**Finding the pressure at which NaLiNb2O6 (R3) reaches a target mean nearest-neighbour distance**

Calculations with PBEsol in VASP are used to determine the pressure at which the mean nearest-neighbour distance of NaLiNb2O6 (R3) equals 1.9543 Å, within a tolerance of 0.0009 Å. Each run must use one of the following settings: 0, 1.5, 3, 4.5 and 6 GPa.

We begin at 0 GPa and obtain 1.9574 Å. The value obtained so far is too high. Since pressure usually brings the atoms closer together, the next run uses 1.5 GPa, which gives 1.9542 Å. Since this is within the tolerance, the search is complete. By interpolation, the setting giving exactly 1.9543 Å is about 1.45 GPa.